The aim was to find which of 10 crystals of space group Cm that contain phosphorus has a longitudinal speed of sound of 4.6 km/s, within 0.1 km/s. Candidates were calculated one after another using PET-OMat-S in UPET. The candidates and their known mean atomic mass are listed below.

```
candidate,mean atomic mass (u)
Na5Sb5P6H2,51
TaNbAsP,95
Ga5InAs5P,72
B3SbAsP,43
Al3Ga2InP6,43
AlGa3Sb2P2,68
Al5InP6,36
Ga4Bi2AsP,100
Al5As2P3,38
TaNbP2,84
```

Earlier results for crystals of space group Cm that contain phosphorus show that those with a higher mean atomic mass mostly have a lower longitudinal speed of sound. This trend guides the choice of candidates.

For the first candidate, Al5As2P3, the longitudinal speed of sound came out as 6.8 km/s. The last result exceeded the target. We therefore moved to a higher mean atomic mass and calculated Ga5InAs5P (72 u), obtaining 4.6 km/s. It is therefore the crystal that was looked for. The search required two runs.